This search asks which of 14 films that contain silicon reaches a work function of 3.6 eV, with a tolerance of 0.1 eV. The calculations use PBEsol in VASP and treat the candidates one by one. For each candidate we also know the mean nearest-neighbour distance from previous calculations. These values are collected in the following table.

| candidate | crystal structure | film | mean nearest-neighbour distance (Å) |
|---|---|---|---|
| Ni2SiGe(010) | Pmc2_1 | 16.9 Å | 2.284 |
| VSi2(0001) | – | 8 Å, V at the surface | 2.466 |
| HfTiNi2Si4(001) | – | 10 Å, Hf at the surface | 2.352 |
| Ta2WSi6(001) | C222 | 13.1 Å | 2.542 |
| BaPtSi(001) | – | 10 Å, Pt at the surface | 2.593 |
| LaMnRuSi2(100) | I-4m2 | 8.1 Å | 2.503 |
| WMoSi2Ge2(010) | – | 8 Å, Ge at the surface | 2.598 |
| CoNiSi2(100) | P2_1 | 8.8 Å | 2.248 |
| Ti2Ni2SiGe(010) | P2_1/m | 5.5 Å | 2.377 |
| TiWSi4(110) | F222 | 6.1 Å | 2.444 |
| HfTi2Si3(100) | – | 11 Å, Hf at the surface | 2.648 |
| PdSi(100) | Pnma | 11.1 Å | 2.408 |
| HfSi2(100) | Fddd | 3.8 Å | 2.515 |
| NiPtSi(110) | half-Heusler | 7.8 Å | 2.341 |

A helpful pattern comes from earlier results for films that contain silicon: when the mean nearest-neighbour distance is larger, the work function is mostly smaller. We use this to decide where to look.

We begin with HfSi2(100), whose work function comes out as 3.8 eV. This is too high, so we next try a crystal with a larger mean nearest-neighbour distance: Ta2WSi6(001), whose mean nearest-neighbour distance is 2.542 Å. It gives 4.1 eV. For Ta2WSi6(001) the rule of thumb fails, since the value moved away from the target. We keep in mind that the mean nearest-neighbour distance is not all that counts and continue. To bring the value down toward the target, we pick a crystal with a larger mean nearest-neighbour distance, namely WMoSi2Ge2(010) with 2.598 Å. It yields 4.4 eV. The result for WMoSi2Ge2(010) has moved away from the target, against our rule of thumb, which shows that the mean nearest-neighbour distance is not all that matters. We continue the search from here. Since the result is too high, the next candidate should have a larger mean nearest-neighbour distance. HfTi2Si3(100), at 2.648 Å, gives 3.6 eV. This crystal therefore meets the target of 3.6 eV within the tolerance, and the search stops after four runs.